### The search for a given density among crystals that contain oxygen

Calculations with PBE in VASP 6.6.1 are used to find, among 14 crystals that contain oxygen, a crystal with a density of 8.26 g/cm³, within 0.20 g/cm³. The candidates are treated one at a time.

The following table lists the known mean atomic mass of each candidate.

| candidate | structure | mean atomic mass (u) |
|---|---|---|
| Zn2CuO3 | P3m1 | 40 |
| Na5MnSO2 | P4/mmm | 26 |
| ZrNbGe2O6 | Amm2 | 43 |
| Ba3ZrRu2O9 | P-3m1 | 57 |
| CsClO4 | F-43m | 39 |
| Na2Pb6BiSbO12 | R-3 | 82 |
| ZrSnPb2O6 | Pmm2 | 72 |
| ZnCd3O4 | P-43m | 58 |
| RbPb2IO6 | Fm-3m | 72 |
| Cs2Li2SiO4 | P-1 | 41 |
| Ba2TiSnO6 | Fm-3m | 54 |
| Zn2SiO4 | I4/mmm | 32 |
| RbCd2BO3F2 | R32 | 45 |
| ZnCdPbO4 | Pmma | 64 |

In selecting candidates, use is made of the observation, based on earlier results for crystals that contain oxygen, that a higher mean atomic mass is mostly associated with a higher density.

Starting with ZrNbGe2O6, the calculated density is 5.00 g/cm³.

Since the result falls short of the target, the next candidate is chosen with a higher mean atomic mass. This is ZrSnPb2O6, with a mean atomic mass of 72 u, and its calculation yields 8.18 g/cm³.

The result matches the target of 8.26 g/cm³ within the tolerance, so this crystal is identified as the one sought.